The question: at which biaxial strain in the (0001) plane does the volume per atom of SiGe5 (P3m1) reach 22.84 Å³, within 0.07 Å³? We answer it with Tersoff calculations in LAMMPS 22 Jul 2025. The setting is limited to a fixed set. It can take -2, -1, 0, +1 and +2 %, and nothing in between.

At +1 %, the first run gives 22.52 Å³. We try +2 % next, because the value is too low and stretching a crystal usually gives it more volume. The run gives 22.88 Å³. Close enough. The search stops after two runs. To hit 22.84 Å³ exactly, the setting would be about +1.89 %. This is an interpolation between the runs.